**Matching a required entropy at 298 K within crystals that contain lutetium**

For 13 crystals that contain lutetium, the entropy at 298 K is computed one by one with PET-OMAD-S using UPET, until a value of 46.2 J/(K·mol of atoms) within 1.0 J/(K·mol of atoms) is found. Known values of the mean atomic mass are given for all candidates in the following table.

```
candidate,structure,mean atomic mass (u)
LuScP2O8,I-4m2,34.16
LuBO3,R-3c,46.76
LuTlSe2,R-3m,134.32
LuPd2Sn,Heusler,126.63
LuYP2O8,I-4m2,37.82
LuRh3B,Pm-3m,98.90
RbLuS2,R-3m,81.14
Lu3YNi4Sb4,P-43m,111.30
LuAu2,I4/mmm,189.64
Lu3TiH8,Pm-3m,48.40
LuTi3H8,Pm-3m,27.22
LuAsO4,I4_1/amd,52.31
RbLuSe2,R-3m,104.59
```

For crystals that contain lutetium, a higher entropy at 298 K has mostly been found together with a higher mean atomic mass in earlier results, and candidates are chosen on this basis.

The first candidate is Lu3TiH8, and its entropy at 298 K comes out as 13.1 J/(K·mol of atoms). As the value lies below the target, LuTlSe2 is selected, having a higher mean atomic mass of 134.32 u. It gives 49.5 J/(K·mol of atoms). A straight line through the last two results puts the target at a mean atomic mass of about 126.53 u. Of the candidates left, LuPd2Sn comes nearest, at 126.63 u. It gives 46.6 J/(K·mol of atoms). This is the crystal that was sought, and the search ends after three runs.